This memo sets out a search for the pressure giving Li2S (antifluorite) a minimum direct gap of 4.93 eV within 0.03 eV, using AM05 calculations in Elk 10.4.9. Before these calculations, all structures had been relaxed using PBEsol. The settings that can be calculated are 0, 1.5, 3 and 6 GPa. Values in between cannot be run.

The initial run was made at 0 GPa and gave 4.36 eV. Because the first setting was at the edge of the range and its value was too low, the remaining settings all lie in one direction. 3 GPa follows and returns 4.69 eV. A straight line through the last two runs suggests 5.2 GPa. The nearest setting that can be used is 6 GPa, giving 4.92 eV. This meets the target of 4.93 eV within tolerance. The search is complete after three runs.